Finding the share of Pt replaced by Zr that gives PtSi (Pnma) the lattice parameter a we want

This example shows how to search for the share of Pt replaced by Zr that brings the lattice parameter a of PtSi (Pnma) to 5.5934 Å, within 0.0040 Å. Each run is a PBEsol calculation in the unnamed code. Only the following settings are available for the runs: 0, 6.25, 12.5 and 25 %.

Starting at 12.5 %, we obtain 5.6224 Å. That is too high, and a single run cannot tell us which way to go, so we make a second run at 6.25 %. It gives 5.5913 Å. The result is close enough to the target value of 5.5934 Å, so no further runs are needed.